**Screening crystals that contain barium by band gap**

Which of 14 crystals that contain barium had a band gap of 3.10 eV, within 0.10 eV? We calculated one candidate after another with PBE in GPAW. All structures had first been relaxed with PBEsol. The table gives the mean atomic mass of each candidate, known in advance.

| candidate | structure | mean atomic mass (u) |
|---|---|---|
| Ba4As3 | I-43d | 110.6 |
| BaCaSn2O6 | Fm-3m | 51.1 |
| BaSrZr2O6 | P4/mmm | 50.3 |
| Ba3ZrPb2O9 | P-3m1 | 70.8 |
| Ba2CeWS6 | P4/mmm | 79.1 |
| BaSnP2O8 | C2/m | 37.2 |
| BaSiO3 | Amm2 | 42.7 |
| Ba4HfTi2SnO12 | Amm2 | 56.7 |
| BaPCl | I4mm | 67.9 |
| BaTi2PbO6 | Imm2 | 53.6 |
| BaH2 | Pnma | 46.4 |
| BaIn2CoAg | I4mm | 106.8 |
| BaNi2SbAs | I4mm | 90.3 |
| BaSrZrRuO6 | F-43m | 51.3 |

Earlier results for crystals that contain barium showed that those with a higher mean atomic mass mostly had a smaller band gap, and this guided the choice. The band gap of Ba2CeWS6, the first candidate, was 0.00 eV. This was too low, so the next candidate had a lower mean atomic mass: BaSnP2O8, at 37.2 u. It gave 3.86 eV. Following a straight line through the last two points to a mean atomic mass of about 45.4 u, we chose BaH2 (46.4 u). The result was 2.75 eV. A linear estimate from the last two results gave a mean atomic mass of about 43.5 u. The closest remaining candidate was BaSiO3 (42.7 u), which gave 3.16 eV. It met the target of 3.10 eV, so no further crystals were examined.